Here 12 crystals that contain magnesium are searched for an effective hole mass of 0.087 mₑ, within 0.020 mₑ, with one candidate at a time calculated by PBEsol in GPAW. The minimum direct gap of each candidate is known from earlier calculations and is listed below.

```
candidate           minimum direct gap (eV)
MgZn4Hg3S8 (Pm)                        0.72
MgGeSb2 (I-42d)                        0.31
Mg2Zn3CdO6 (P3m1)                      0.40
MgZnSe2 (R3m)                          1.57
Mg3Ag2Se4 (P-43m)                      0.69
Mg3Cd4Te6Se (Cm)                       1.20
CaMgS2 (P4/mmm)                        2.28
Mg4Pb4SeS7 (Cm)                        1.58
Lu2MgTiO6 (P4/mmm)                     2.49
MgZnHgTe3 (Imm2)                       0.72
MgS (rock salt)                        3.71
MgZn5Se6 (R3)                          1.42
```

Among crystals that contain magnesium, a larger minimum direct gap has mostly gone with a larger effective hole mass in earlier results, and this guides the search.

To begin with, Mg2Zn3CdO6 is calculated and yields 0.690 mₑ. That is too high, so a crystal with a smaller minimum direct gap comes next: MgGeSb2, whose minimum direct gap is 0.31 eV. It gives 0.076 mₑ. The crystal thus meets the target within the tolerance, and the search ended.